Problem: which of 10 crystals of two elements has a Debye temperature of 91 K, within 20 K? The Debye temperature is calculated for one candidate at a time with MACE-MPA-0+D3(BJ) in MACE 0.3.16.

For each candidate, the volume per atom from earlier calculations is listed here.

| candidate | volume per atom (Å³) |
|---|---|
| ZrO2 (P4_2/nmc) | 11.530 |
| TiO2 (I4_1/amd) | 11.586 |
| GeO2 (rutile) | 9.563 |
| RuAs2 (Pnnm) | 16.594 |
| GaN (wurtzite) | 11.411 |
| SiO2 (P3_121) | 12.646 |
| SnC (zinc blende) | 15.747 |
| AgI (wurtzite) | 34.461 |
| Bi3Sb5 (R3m) | 31.842 |
| SiC (zinc blende) | 10.333 |

Earlier results for crystals of two elements show that those with a larger volume per atom mostly have a lower Debye temperature. This guides the choice of the next candidate.

We begin with GeO2 and obtain 732 K.

To bring the result down, the search picks a crystal with a larger volume per atom: AgI (34.461 Å³). It gives 89 K.

So AgI is the answer, with 89 K, found after two runs.